**Ta3NbRu4 (I4/mmm): determination of the pressure that yields a specified lattice parameter c**

Calculations with SevenNet-l3i5 in SevenNet were used to establish at which pressure the lattice parameter c of Ta3NbRu4 (I4/mmm) comes to 13.724 Å, with a tolerance of 0.005 Å. No settings other than 0, 4, 8, 12 and 16 GPa are accessible in the calculations.

An initial calculation at 16 GPa resulted in 13.689 Å. Because pressure usually shortens the lattice parameters, a result that is too low indicates on which side the next setting lies. 12 GPa was therefore run, giving 13.702 Å.

A straight line through the last two runs reaches the target at about 5.2 GPa. The nearest available setting, 4 GPa, gave 13.751 Å. Joining the last two results by a straight line puts the target at roughly 8.4 GPa. At 8 GPa, the nearest available setting, the result was 13.722 Å. This is within the tolerance of the target, and the search was ended after four runs.